**Choosing the number of layers at which HfS2 (CdI2 type) attains a required minimum direct gap**

We want the number of layers at which HfS2 (CdI2 type) has a minimum direct gap of 3.11 eV, within 0.02 eV. To find it, runs are made with GLLB-SC in GPAW 26.7.0. The calculations use structures that had previously been relaxed with PBE+D3(BJ). Runs are possible at 1, 2, 3 and 5 layers and at no other settings.

The search starts at 5 layers. The result there is 2.87 eV.

With the first run already at an end of the range and its value too low, there was just one direction left to go. Moving that way to 2 layers gave 3.10 eV. Since this is close enough to 3.11 eV, the search ends at this point.